The aim is to find the strain along [010] under uniaxial stress that brings the minimum direct gap of Zn5Te2S3 (C2) to 1.479 eV, with a tolerance of 0.006 eV. Runs were done with PBE+D3(BJ) in CP2K. The crystal structures had been relaxed beforehand with PBEsol, a different method from the one used here. Runs can only be performed at the following settings: 0, +1, +2 and +3 %.

The initial run was done at +1 % and yields 1.520 eV.

As the result is too high and the direction is not yet clear from one point, 0 % was tried as well. This gives 1.546 eV.

The linear estimate based on the last two points is about +2.6 %. Since +3 % is the nearest setting that can be used, it was run next and yields 1.461 eV.

From a straight line through the two most recent results, the target should be met near +2.4 %. The run was made at +2 %, the nearest possible setting, giving 1.491 eV.

The closest result is 1.491 eV, obtained with +2 %, and it is still outside the tolerance. The target of 1.479 eV lies between the results for +2 % and +3 %, which are neighbouring settings, so no further setting can be tried. Linear interpolation gives about +2.4 % as the point where the target would be reached.

A summary of all runs, in the order of execution, is given here.

```
strain (%)  minimum direct gap (eV)
1                             1.520
0                             1.546
3                             1.461
2                             1.491
```